For AlP (zinc blende), the task is to find the strain along [110] under uniaxial stress at which the mean nearest-neighbour distance comes to 2.3689 Å, give or take 0.0002 Å. The runs were done with PBEsol+D3 in SIESTA. Keep in mind that we can only run the calculations at -1.6, -0.8, 0, +0.8 and +1.6 %, so the answer has to be one of those settings.

At 0 %, the starting point, the result is 2.3675 Å. The current result is too low, and stretching a crystal usually moves its atoms apart. Putting those two together, the next setting to try was +0.8 %. It gave 2.3682 Å. From the last two runs, a linear estimate gives about +1.60 %. Taking the nearest available setting, +1.6 %, the result is 2.3688 Å. This result is within the tolerance, which ends the search.